We search for the pressure that brings the lattice parameter a of CoSO4 (Cmcm) to 5.2353 Å within 0.0010 Å, using PET-OMat-S in UPET. The setup permits calculations at 0, 1.5, 3 and 4.5 GPa and at no other settings.

Starting at 3 GPa, the result is 5.2272 Å.

The current result is too low, and pressure usually shortens the lattice parameters. The search therefore tries 1.5 GPa next and obtains 5.2357 Å.

The result lies within the tolerance, which ends the search after two runs.

An interpolation between runs puts the exact value of 5.2353 Å near 1.57 GPa.